### Finding the strain along [010] under uniaxial stress that gives Si2CN4 (P2_1/m) a target mean nearest-neighbour distance

To find the strain along [010] under uniaxial stress at which Si2CN4 (P2_1/m) has a mean nearest-neighbour distance of 1.580 Å (within 0.001 Å), I ran a series of PBEsol calculations in the unnamed code. Calculations can only be run at the following settings: -1, 0, +1 and +2 %.

At 0 %, the calculation gives 1.576 Å. Because stretching a crystal usually moves its atoms apart, and the current value is too low, the appropriate next step is +1 %. The run there gives 1.580 Å. This agrees with 1.580 Å within the tolerance, so no further runs are needed.